The task is to find which of 11 crystals that contain antimony has a transverse speed of sound of 2.681 km/s, within 0.020 km/s. The transverse speed of sound is calculated for one candidate at a time with PET-OMat-S in UPET. Values of mean nearest-neighbour distance for each candidate, from earlier calculations, are listed below.

```
candidate          structure  mean nearest-neighbour distance (Å)
KV2SbO8                  R-3                               1.8698
MgCuSb          half-Heusler                               2.6991
Ga3InSbP3               Pmm2                               2.4577
Al5BiSb4                 R3m                               2.7037
ZnSiSbAs          I2_12_12_1                               2.4941
In3Sb2P                 Imm2                               2.6855
Al3GaIn2Sb2As4            Cm                               2.5477
Al2Ga5InSb2P6           Fmm2                               2.4504
Ru3OsSb8                C2/m                               2.6538
Al3BiSbAs               P3m1                               2.6108
Al2InSb3                P3m1                               2.7221
```

Earlier results for crystals that contain antimony show that those with a larger mean nearest-neighbour distance mostly have a lower transverse speed of sound. This guides the choice of candidates.

The search starts with Al2InSb3, which gives 2.225 km/s. Since the value is below the target, Al2Ga5InSb2P6 is chosen next for its smaller mean nearest-neighbour distance of 2.4504 Å. It yields 3.018 km/s. The linear estimate is a mean nearest-neighbour distance of about 2.5659 Å. Among the candidates not yet calculated, Al3GaIn2Sb2As4 is closest with 2.5477 Å. It gives 2.549 km/s. A straight line through the last two results puts the target at a mean nearest-neighbour distance of about 2.5203 Å. Of the remaining candidates, ZnSiSbAs comes nearest (2.4941 Å), and it gives 2.693 km/s. With this result the target of 2.681 km/s is met. This is the crystal sought.